We look for the biaxial strain in the (001) plane that brings the band gap of AuI (P4_2/ncm) to 3.03 eV, allowing a tolerance of 0.02 eV. The calculations use PBE0 in PySCF 2.15.1. Note for reference: the atomic positions and cells were relaxed with PBE+D3(BJ) before these calculations were run. Calculations are available only at 0, +1.5, +3 and +4.5 %, so the answer has to be one of these settings.

The first run, at +1.5 %, gives 2.72 eV. This is too low, and a single run does not tell us which way to move, so a second run is made at 0 %. It gives 2.56 eV. From a straight line through the two latest points, the target should lie at roughly +4.4 %. A run at +4.5 %, the nearest setting to this, yields 3.03 eV. The result is therefore acceptable and no further runs are needed.